Finding a crystal with a given effective electron mass among crystals that contain cadmium

The aim is to identify, among 14 crystals that contain cadmium, one with an effective electron mass of 0.41 mₑ (within 0.01 mₑ), calculating candidates one after another with PBEsol in VASP 6.6.1.

Each candidate's band gap has been obtained in earlier calculations. The values are summarised in the following table.

```json
[
  {"candidate": "Be3Cd3Se5S (P3m1)", "band gap (eV)": 1.05},
  {"candidate": "Mg2CdHg3O6 (C2/m)", "band gap (eV)": 1.36},
  {"candidate": "ZrCdO3 (R3c)", "band gap (eV)": 2.58},
  {"candidate": "MgZn4CdO6 (P3)", "band gap (eV)": 0.83},
  {"candidate": "Al3InCd2Se8 (C2)", "band gap (eV)": 1.65},
  {"candidate": "Zn2Cd2Te3S (Cm)", "band gap (eV)": 0.48},
  {"candidate": "Mg3CdSeS3 (R3m)", "band gap (eV)": 2.30},
  {"candidate": "ZnBeCd2Se4 (Pmm2)", "band gap (eV)": 1.08},
  {"candidate": "ZnCd3SeS3 (R3m)", "band gap (eV)": 1.00},
  {"candidate": "CaY4CdSe8 (F-43m)", "band gap (eV)": 1.20},
  {"candidate": "MgCdWGeO6 (R3)", "band gap (eV)": 1.58},
  {"candidate": "Cd3Se2S (Imm2)", "band gap (eV)": 0.60},
  {"candidate": "Mg3CdSeS3 (Amm2)", "band gap (eV)": 1.91},
  {"candidate": "HfCd4SnO8 (P2/m)", "band gap (eV)": 0.92}
]
```

The choice of candidates was guided by earlier results for crystals that contain cadmium, in which those with a larger band gap mostly show a larger effective electron mass.

First in line is MgZn4CdO6, yielding 0.16 mₑ. Since the value is below the target, the next choice is Mg2CdHg3O6, whose band gap is larger at 1.36 eV. The result is 0.41 mₑ. Hence this crystal is the one being looked for, and no further candidates need to be examined.